Sought: a crystal among 12 crystals of space group R-3m that contain rhodium whose Fermi velocity is 2.4 ×10⁵ m/s, within 0.1 ×10⁵ m/s. The Fermi velocity is obtained with PBEsol in Quantum ESPRESSO, for one candidate at a time. Below, the mean atomic mass, already known for every candidate, is listed.

| candidate | mean atomic mass (u) |
|---|---|
| Co2NiRh | 69.87 |
| PdRh | 104.66 |
| Co2RhRu | 80.46 |
| Co2RhIr | 103.25 |
| NaRhO2 | 39.47 |
| NiRh | 80.80 |
| AlCo2Rh | 61.94 |
| RhRu3 | 101.53 |
| Rh | 102.91 |
| PtRh | 149.00 |
| Co2PtRh | 103.96 |
| RhIr | 147.56 |

In the earlier results for crystals of space group R-3m that contain rhodium, the Fermi velocity was mostly higher for crystals whose mean atomic mass is higher. This trend guided the order in which candidates were examined.

1. PdRh is calculated first. A Fermi velocity of 3.3 ×10⁵ m/s is obtained.
2. Since the value is too high, a candidate with a lower mean atomic mass is chosen. NiRh (80.80 u) gives 3.2 ×10⁵ m/s.
3. A crystal with a lower mean atomic mass is required, as the last value is too high. AlCo2Rh, whose mean atomic mass is 61.94 u, yields 2.4 ×10⁵ m/s.

The target of 2.4 ×10⁵ m/s is matched within the tolerance by this crystal, and the search was closed after three runs.